We want to know at what strain along [100] under uniaxial stress the transverse strain of Y2Sc3N5 (C2/m) comes to -0.53 %, give or take 0.06 %. To find out, we run PBEsol in Quantum ESPRESSO. The settings we are able to run are -3, -1.5, +1.5 and +3 %, and no others.

At -3 %, our first calculation gives 0.65 %. It helps to remember that a crystal that is stretched in one direction usually shrinks across it. Our value is too high, so +1.5 % is the next setting on the right side, and it gives -0.28 %. From the last two runs, a linear estimate puts the target at roughly +2.7 %. We run at +3 %, as close as we can get, and obtain -0.53 %. This is within the tolerance of the target, so the search stops here.